This entry records a search over strain along [001] under uniaxial stress for BaSrHfTiO6 (Pmmm). The target is a minimum direct gap of 2.38 eV, within 0.01 eV, and each run is a WC calculation in FLEUR MaX-R8.1. Before these calculations I relaxed the structures with PBEsol. The available runs cover -3, -2, -1 and 0 % and nothing in between.

The run at -3 % comes out at 2.31 eV. My first run used a setting at one end of the available range, and the value came out too low. That left only the settings on one side. I ran -2 % next, and it gave 2.39 eV.

That is close enough, so no further runs were needed. Between the runs, the interpolated setting for exactly 2.38 eV is about -2.13 %.